The task is to identify, from 12 crystals that contain sulfur, a crystal whose Debye temperature equals 186.65 K within 7.00 K. I proceed candidate by candidate, calculating the Debye temperature with PW91 in SIESTA.

I begin with the volume per atom of the candidates, known from earlier calculations and given in the table below.

| candidate | structure | volume per atom (Å³) |
|---|---|---|
| CdS | zinc blende | 25.6 |
| Mg3TeSeS | P3m1 | 28.4 |
| YS | rock salt | 21.2 |
| Cd3TeSeS | P3m1 | 30.6 |
| CdHgS2 | P3m1 | 25.9 |
| ZnCd2S3 | I-4m2 | 24.1 |
| NaLiS | half-Heusler | 20.2 |
| Hg2SeS | R3m | 28.9 |
| LaS | rock salt | 25.8 |
| Mg2SeS | R3m | 25.5 |
| Cd2SeS | P3m1 | 27.4 |
| Cd2SeS | R3m | 27.9 |

Among crystals that contain sulfur, a larger volume per atom has mostly gone together with a lower Debye temperature in earlier results, and I let this guide my choice.

The first candidate is CdS, with a Debye temperature of 217.69 K. As the value is too high, I went on to CdHgS2, whose volume per atom of 25.9 Å³ is larger. The calculation gives 188.73 K. CdHgS2 meets the target of 186.65 K with 188.73 K, after two runs.